### The minimum direct gap of ZnS (zinc blende) as a function of shear strain between [001] and [110]

To pin down the shear strain between [001] and [110] at which ZnS (zinc blende) had a minimum direct gap of 2.02 eV, within 0.01 eV, a series of PBEsol runs was made in GPAW. Only a fixed set of settings was available for the simulations: 0, +2.25, +4.5 and +6.75 %.

A first calculation at 0 % yielded 2.09 eV.

An extreme setting opened the search and produced a value above the target. The next step therefore went the only way left, to +4.5 %, where the result was 1.94 eV.

Fitting a straight line to the last two runs gave an estimate of about +2.1 %. The closest available setting was +2.25 %, and it yielded 2.02 eV.

This result fell within the tolerance, so no further runs were needed. In all, the search took three runs.